Screening crystals that contain sodium for a target minimum direct gap

Which of 11 crystals that contain sodium has a minimum direct gap of 4.926 eV, within 0.200 eV? We calculate the minimum direct gap for one candidate at a time with HSE06 in VASP. The structures used here come from an earlier relaxation with r2SCAN. Candidates and their known mean atomic mass:

```
candidate	structure	mean atomic mass (u)
NaBiO3	R-3	55.99
NaAuO2	C2/m	62.99
NaBiTe2	R-3m	121.79
NaBiTe2	Fdd2	121.79
NaCNO	R3m	16.25
NaScHfTiO6	F-43m	39.03
Na3YF6	Fm-3m	27.19
NaCuBr2	R-3m	61.59
NaBO2	P2_1/c	16.45
NaCu2SbS4	I-42m	50.01
NaSbO3	R-3	38.55
```

In earlier results for crystals that contain sodium, the mean atomic mass and the minimum direct gap mostly move in opposite directions. A higher mean atomic mass points to a smaller minimum direct gap. This guides the search. First candidate: NaScHfTiO6. Result: 2.448 eV. This falls short. The next candidate, NaCNO, has a lower mean atomic mass of 16.25 u. Its result is 6.171 eV. The last two results give a linear estimate: a mean atomic mass of about 23.87 u. Of the candidates left, Na3YF6 is closest, at 27.19 u. It gives 7.326 eV. Against the rule of thumb, Na3YF6 moved away from the target. Other factors than mean atomic mass matter too. We go on. To bring the value down, the search moved to a higher mean atomic mass: NaSbO3, with 38.55 u, gave 4.824 eV. The search is complete. This is the crystal it was looking for.